# Matching a wanted density of states near the Fermi level among crystals that contain tungsten

This section looks for one among 9 crystals that contain tungsten with a density of states near the Fermi level of 0.33 states/eV per atom, within 0.01 states/eV per atom. Candidates are calculated one at a time with WC in Quantum ESPRESSO. Before these calculations, the structures were relaxed with PBE. The candidates and their known values of mean atomic mass are shown below.

```
candidate,mean atomic mass (u)
TiW3CN3 (P3m1),82
W2C (P-31m),127
AlNiCuW (P4mm),83
ZrHfW4 (F-43m),168
HfTi3WC5 (R3m),57
VWSi4 (C2/m),58
Ta3Ru5W2 (P2/m),142
WMo6 (C2/m),109
ZrWN2 (P4/mmm),76
```

Earlier work on crystals that contain tungsten gives a rule. A higher mean atomic mass mostly means a higher density of states near the Fermi level. The search follows this rule.

The search starts with Ta3Ru5W2. It gives 0.63 states/eV per atom. This lies above the target. A crystal with a lower mean atomic mass is tried next: HfTi3WC5, at 57 u. The result is 0.24 states/eV per atom. A straight line through the last two results puts the target at a mean atomic mass of about 77 u. Of the candidates left, ZrWN2 comes nearest, at 76 u. It gives 0.53 states/eV per atom. A linear estimate from the last two results places the target near a mean atomic mass of 63 u. The closest remaining candidate is VWSi4 (58 u). It gives 0.33 states/eV per atom. This crystal fits. Four runs were made in all.